I wanted to find the biaxial strain in the (001) plane at which Ca2ZnO3 (Immm) had a density of 4.151 g/cm³, to within 0.010 g/cm³, and ran PET-OMat-S calculations in UPET to find it. Runs were possible at 0, +1.2, +2.4 and +3.6 % and at no other settings.

At 0 %, the first result was 4.182 g/cm³. The result so far was too high, and stretching a crystal usually lowers its density. That pointed to +2.4 % as the next setting, which gave 4.043 g/cm³. Between 0 % and +2.4 % the result crossed the target, so I picked +1.2 % in that range. The result was 4.113 g/cm³. No setting hit the target. The results for 0 % and +1.2 %, which are neighbours among the available settings, bracketed 4.151 g/cm³, but neither was within the tolerance. The closest was 0 % at 4.182 g/cm³, and a straight line between the two results reaches the target at about +0.5 %.

The runs described above, in the order they were made, were as follows:

| strain (%) | density (g/cm³) |
|---|---|
| 0 | 4.182 |
| 2.4 | 4.043 |
| 1.2 | 4.113 |